A minimum optical phonon frequency of 183.3 cm⁻¹, to within 5.0 cm⁻¹, is wanted from among 10 crystals of space group P2_13. The minimum optical phonon frequency is worked out in the unnamed code with PBE, one crystal at a time. Each candidate has a known mean nearest-neighbour distance from earlier calculations. They are as follows.

```
candidate  mean nearest-neighbour distance (Å)
AlPt                                      2.62
CoSi                                      2.32
RuSi                                      2.39
AlCo                                      2.38
AlNi                                      2.41
IrSi                                      2.48
FeSi                                      2.27
PtSi                                      2.46
CoGe                                      2.38
AlAg                                      2.68
```

For crystals of space group P2_13, earlier results link a larger mean nearest-neighbour distance with a lower minimum optical phonon frequency in most cases. That trend steers the choice of candidate.

1. The first candidate is AlPt, with a minimum optical phonon frequency of 91.3 cm⁻¹.
2. Below the target, so the search moves to a smaller mean nearest-neighbour distance. RuSi, with 2.39 Å, gives 158.1 cm⁻¹.
3. A straight line through the two latest results meets the target at a mean nearest-neighbour distance of about 2.30 Å. CoSi (2.32 Å) is the nearest still untried, and it gives 185.3 cm⁻¹.

That result meets the target of 183.3 cm⁻¹, and the search stops after three runs.